Crystals with the Heusler structure: selection by minimum optical phonon frequency

Task: find which of 8 crystals with the Heusler structure has a minimum optical phonon frequency of 56.75 cm⁻¹, within 2.00 cm⁻¹. The minimum optical phonon frequency is calculated for one candidate at a time with PET-OMat-S in UPET. For each candidate, the volume per atom from earlier calculations is as follows.

```
candidate	volume per atom (Å³)
CsNa2As	29.7
Al2CoAg	14.0
TiCo2Mo	13.5
VNi2Sb	14.0
MnNi2Sb	13.8
MgZn2Ag	16.7
AlCu2Au	14.1
InCo2Ge	14.0
```

Earlier results for crystals with the Heusler structure show that those with a larger volume per atom mostly have a lower minimum optical phonon frequency. This guides the choice of candidates.

Run 1: MnNi2Sb, 124.40 cm⁻¹. This is too high, so a crystal with a larger volume per atom is next: CsNa2As, with 29.7 Å³. It gives 56.56 cm⁻¹. This is the crystal that was looked for, and the search ends.